For VPt2Si3 (Pmc2_1), we seek the biaxial strain in the (001) plane at which the volume per atom comes to 14.48 Å³ within 0.03 Å³, using LDA calculations in VASP. Calculations are available only at 0, +1, +2 and +3 %, so the answer must be chosen from these settings.

Starting at 0 % gives 13.92 Å³. The value so far is too low. Since stretching a crystal usually gives it more volume, the next run uses +2 %, which gives 14.29 Å³. From a linear estimate based on the last two runs, the target should lie near +3.0 %. The run at +3 %, the nearest available setting, gives 14.48 Å³. With this result inside the tolerance, the search stops.

All runs discussed so far are collected in the following table in chronological order.

\begin{tabular}{lr}
\hline
strain (\%) & volume per atom (Å³) \\
\hline
0 & 13.92 \\
2 & 14.29 \\
3 & 14.48 \\
\hline
\end{tabular}